Search among 15 crystals that contain zinc for a band gap of 1.517 eV, within 0.200 eV. Method: HSE06@PBE in GPAW 26.7.0, one candidate per run. Before these calculations, all structures had been relaxed with PBEsol.

Candidates and their known mean atomic mass:

```
candidate	structure	mean atomic mass (u)
MgZnO2	R-3m	30.42
Mg5ZnO6	Cmmm	23.57
ZnCd4Te5	Cm	115.30
Zn3Cd3Te5S	Cm	100.29
Mg5ZnO6	C2/m	23.57
MgZnSiGeO6	R3	28.64
Zn2CdGeSn2O8	C2/m	48.66
MgZn3Te4	P3m1	91.36
Zn2GeO4	I-42d	38.20
ZnBe2Cd3Te6	P1	98.85
Zn2CdO3	Imm2	48.53
ZnPtF6	R-3	46.81
Zn3CdSe2S2	Cmm2	66.33
Zn2CdHgTe4	P3m1	119.27
MgZn3S4	P3m1	43.59
```

For crystals that contain zinc, earlier results indicate that band gaps mostly fall as mean atomic masses rise. Candidates are chosen accordingly.

1. Candidate 1, MgZnO2: band gap 4.461 eV.
2. Above target. MgZn3Te4, whose mean atomic mass is higher at 91.36 u, gives 2.208 eV.
3. From a straight line through the last two points, the target corresponds to a mean atomic mass of about 110.05 u. ZnCd4Te5, at 115.30 u, comes nearest among those left and yields 1.581 eV.

This crystal satisfies the search for 1.517 eV. Total: three runs.